## A search among crystals that contain boron for a given effective hole mass

The goal is an effective hole mass of 0.42 mₑ, within 0.09 mₑ, among 9 crystals that contain boron. The candidates are calculated one by one with PBE+D3(BJ) in GPAW.

We start from the band gap of each candidate, which earlier calculations provide, as shown in the following table.

| candidate | band gap (eV) |
|---|---|
| B2PN (P-6m2) | 0.441 |
| ScB7N8 (Amm2) | 1.499 |
| CaB2I8 (P-3m1) | 1.308 |
| AlBBiAs (R3m) | 0.329 |
| Al3B3P2N4 (Amm2) | 0.954 |
| B4PN3 (P-6m2) | 0.300 |
| B2PN (Cmm2) | 0.554 |
| BAs (zinc blende) | 1.179 |
| AlB2Sb2As (P3m1) | 0.624 |

To pick candidates, we rely on what earlier results for crystals that contain boron show: those with a larger band gap mostly also have a larger effective hole mass.

Starting with B4PN3, the effective hole mass is 0.07 mₑ.

Below target. A candidate with a larger band gap is taken: B2PN (P-6m2), band gap = 0.441 eV, giving 0.10 mₑ.

Because the result is too low, we choose B2PN (Cmm2) next, whose band gap of 0.554 eV is larger. Its value is 0.46 mₑ.

That matches the target of 0.42 mₑ closely enough, and this crystal is the one the search was after.